Among 12 crystals that contain niobium, one with a formation energy of -0.4161 eV/atom (tolerance 0.0700 eV/atom) is sought. Each candidate is calculated in turn with TPSS in VASP. Known mean nearest-neighbour distances of the candidates, from earlier calculations:

| candidate | structure | mean nearest-neighbour distance (Å) |
|---|---|---|
| Ta2NbN3 | P-6 | 2.0901 |
| KNbCdWO6 | F-43m | 2.1412 |
| TaNbP2 | P4/mmm | 2.5264 |
| Li3NbTe2S2 | Cmm2 | 2.4556 |
| Ti3NbSi4 | Pmmm | 2.5962 |
| NbRu3 | Cu3Au type | 2.7450 |
| NbFeSb | half-Heusler | 2.5627 |
| Zr2NbN3 | P-3m1 | 2.2643 |
| HfTaNbN3 | P3m1 | 2.2142 |
| Sr2TiNbO6 | P4/mmm | 2.1577 |
| Nb3Al | Pm-3n | 2.6635 |
| Nb6InCd | Pm-3 | 2.7229 |

Earlier results for crystals that contain niobium show that those with a larger mean nearest-neighbour distance mostly have a higher formation energy. This guides the choice.

For Zr2NbN3, tried first, the formation energy comes out at -1.5576 eV/atom.

Too low, hence NbFeSb, with mean nearest-neighbour distance 2.5627 Å, which is larger. It gives -0.3197 eV/atom.

A linear estimate places the target near a mean nearest-neighbour distance of 2.5395 Å. Of the remaining candidates, TaNbP2 (2.5264 Å) is closest and yields -0.5147 eV/atom.

Result: none found. The results so far and the search rule place the wanted mean nearest-neighbour distance between 2.5264 Å and 2.5627 Å, but no untried candidate lies in that range. Closest: NbFeSb, with -0.3197 eV/atom.